Among 12 crystals that contain sulfur, the aim is to find a crystal with a Debye temperature of 347.15 K, within 7.00 K. Each candidate is calculated in turn, using PET-MAD-S 1.6+D3(BJ) in UPET. As a starting point, the workflow draws on earlier calculations of the volume per atom, listed here for every candidate.

| candidate | structure | volume per atom (Å³) |
|---|---|---|
| Cd3Hg2SeS4 | I-4m2 | 25.95 |
| Be2GaCuS4 | I-42m | 16.18 |
| Zn2SeS | P-4m2 | 20.78 |
| Mg3Se2S | P3m1 | 24.69 |
| Be3HgSe2S2 | Pmm2 | 18.01 |
| Li2InBiS4 | C2/m | 19.61 |
| Ga2CdS4 | spinel | 19.85 |
| La6Ag2SiGeS14 | P3 | 22.62 |
| Li2NbAgS4 | P-42m | 26.80 |
| Hg7Se2S5 | I-4m2 | 26.70 |
| Mg4TeSeS2 | Pm | 25.61 |
| Al2Cu2TeSeS2 | P1 | 20.82 |

Earlier results for crystals that contain sulfur indicate that a larger volume per atom mostly goes with a lower Debye temperature, and the workflow uses this to choose among the candidates.

For Cd3Hg2SeS4, the first crystal calculated, the Debye temperature is 168.21 K. The result falls short of the target, so the search moves to Li2InBiS4, whose volume per atom of 19.61 Å³ is smaller. It gives 313.17 K. Following a straight line through the previous two results, the target should lie at a volume per atom near 18.12 Å³. Of the crystals not yet calculated, Be3HgSe2S2 (18.01 Å³) is closest, giving 349.05 K. Since the result lies within the tolerance around the target of 347.15 K, this crystal is the one sought, and the search is complete.